### Screening crystals of four elements by effective electron mass

This exercise looks for an effective electron mass of 0.23 mₑ, within 0.04 mₑ, among 14 crystals of four elements. Candidates are run one after the other with HSE06 in VASP.

Earlier calculations give the minimum direct gap for every candidate. These values are collected in the following table.

\begin{tabular}{lr}
\hline
candidate & minimum direct gap (eV) \\
\hline
AlGa3Ag4Te8 (C2) & 1.346 \\
Sc2AgAsSe2 (I-4m2) & 2.424 \\
Zn4SiSn3P8 (C2) & 2.081 \\
MgSnAsP (I2\_12\_12\_1) & 1.710 \\
MgSnBiP (I2\_12\_12\_1) & 0.472 \\
Mg2GaAuS4 (I-42m) & 2.649 \\
Ga2Cu2TeS3 (C2) & 1.837 \\
Sr2LiAuO4 (P4/mmm) & 3.042 \\
AlCd2AuTe4 (I-42m) & 1.269 \\
ZnSiBiSb (I2\_12\_12\_1) & 0.407 \\
Ba2BiPO6 (Fm-3m) & 4.529 \\
KLiCdTe2 (I-4m2) & 2.194 \\
LiMg2GaS4 (I-42m) & 4.397 \\
CsRbPb2Br6 (P4/mmm) & 2.302 \\
\hline
\end{tabular}

Within crystals of four elements, earlier results show that the effective electron mass is mostly larger when the minimum direct gap is larger. Candidates are chosen with this in mind.

We start with Sc2AgAsSe2 and obtain an effective electron mass of 1.03 mₑ. The value is too high. ZnSiBiSb, with a smaller minimum direct gap of 0.407 eV, comes next and gives 0.02 mₑ. Drawing a straight line through the last two results gives a minimum direct gap of about 0.826 eV for the target. Next, then, is MgSnBiP (0.472 eV), with 0.06 mₑ. Since the value is below the target, the next choice is AlGa3Ag4Te8, whose minimum direct gap is larger at 1.346 eV. The result is 0.11 mₑ. The result falls short of the target. We pick a crystal with a larger minimum direct gap, Ga2Cu2TeS3 at 1.837 eV, and obtain 0.17 mₑ. The last two results, joined by a straight line, point to a minimum direct gap near 2.328 eV. Running CsRbPb2Br6, whose minimum direct gap of 2.302 eV is the nearest among those left, gives 0.22 mₑ. This crystal meets the target of 0.23 mₑ, and the search stops here.